**A search over the biaxial strain in the (001) plane for a target minimum direct gap in Al2O3 (C2/m)**

For Al2O3 (C2/m), the task is to find the biaxial strain in the (001) plane at which the minimum direct gap comes to 7.074 eV, give or take 0.020 eV. The runs were done with HSE06@PBE in GPAW 26.7.0. The crystal structures themselves had been relaxed beforehand with a different method, PBEsol. One thing to be aware of is that the setting cannot be varied freely. Runs are possible at -3, -2, -1 and 0 % and at no other values.

At -3 %, the starting point, the result is 7.175 eV.

Starting at an extreme setting has a useful consequence here: the value was too high, so every remaining candidate lies on the same side. The next run used -2 % and returned 7.076 eV.

This is close enough to the target of 7.074 eV, and the search ends after two runs.